Adjustment of share of Mo replaced by W to reach a target density of states near the Fermi level in NbMo2 (CdI2 type)

Calculations with PBEsol in SIESTA 5.4.2 are used to find the share of Mo replaced by W at which the density of states near the Fermi level of NbMo2 (CdI2 type) comes to 0.52 states/eV per atom, to within 0.01 states/eV per atom. Structural relaxation had been performed separately, with PBE, before the values reported here were computed. Calculations are available only at 0, 25, 50, 75 and 100 %.

The search begins at 0 %, where the result is 0.59 states/eV per atom. A value that is too high at the very edge of the range leaves only one direction open. Accordingly, 25 % is tried next, with a result of 0.56 states/eV per atom. A linear estimate from the last two runs places the target at about 58 %. The run is made at 50 %, the nearest available setting, and gives 0.54 states/eV per atom. On a linear estimate from the last two points, the target would be met at about 75 %. A run at 75 %, the nearest setting available, gives 0.52 states/eV per atom. This lies within the tolerance, and no further runs are required.